# Crystals that contain niobium: picking a crystal with the desired volume per atom

There are 13 crystals that contain niobium to choose from, and the goal is a volume per atom of 10.106 Å³ within 0.200 Å³. Candidates are calculated in turn with PBEsol in the unnamed plane-wave code.

The following list gives the mean atomic mass of each candidate, known in advance.

| candidate | structure | mean atomic mass (u) |
|---|---|---|
| TiNb2Si6 | C222 | 44.69 |
| HfTaNbVC4 | R3m | 68.92 |
| Ti3NbN4 | Pmmm | 36.57 |
| NbZn2 | cubic Laves | 74.56 |
| Nb5MoN6 | P-6m2 | 53.71 |
| Nb3W5 | R32 | 149.74 |
| NbMoN2 | P-3m1 | 54.22 |
| TiNbVN3 | I4mm | 38.96 |
| Ba2YNbO6 | P4/mmm | 55.25 |
| NbMoSi4 | P4/mmm | 50.20 |
| NbWSi4 | Cmmm | 64.85 |
| TiNbCo6 | P-6m2 | 61.80 |
| Ti3NbC4 | Pm-3m | 35.57 |

The choice follows a trend seen in earlier results for crystals that contain niobium: those with a higher mean atomic mass mostly have a larger volume per atom as well. First up is NbZn2. Its volume per atom comes out at 14.444 Å³. To bring the value down, the next candidate has a lower mean atomic mass: Ti3NbC4 (35.57 u). The result is 10.207 Å³. That result is within the tolerance of the target, so this is the crystal the search was after.